The question was at which biaxial strain in the (001) plane the volume per atom of KLaPt2Sb2 (Pmm2) comes to 26.930 Å³, within 0.020 Å³. We answered it with PBE calculations in VASP 6.6.1. The calculations are limited to -1.5, -1, -0.5 and 0 %.

The first run, at 0 %, gave 27.087 Å³. So far the result is too high. It is known that stretching a crystal usually gives it more volume. The search therefore moves to -1 %. There the value is 26.783 Å³. From the last two runs, a linear estimate puts the target at about -0.52 %. The run at the nearest setting, -0.5 %, yielded 26.933 Å³. This lies within the tolerance of the target value. No further runs are needed.

The following table summarizes every run in the sequence in which it was carried out.

| strain (%) | volume per atom (Å³) |
|---|---|
| 0 | 27.087 |
| -1 | 26.783 |
| -0.5 | 26.933 |